At which biaxial strain in the (11-20) plane does the in-plane stress of GaInAsN (P3m1) reach -0.8 GPa, within 0.2 GPa? Calculations with r2SCAN in VASP 6.6.1 answer this. For this question the available settings are -1, -0.5, +0.5 and +1 %, and the answer must be drawn from among them.

A first calculation at +1 % yields 1.8 GPa. The value so far is too high. Since more stretching needs more tensile stress, the next setting lies on the side that corrects this, and it is +0.5 %. It gives 0.9 GPa.

A straight line through the last two runs reaches the target at about -0.44 %. The nearest setting available is -0.5 %, which gives -0.9 GPa. That is within the tolerance, and the search stops here.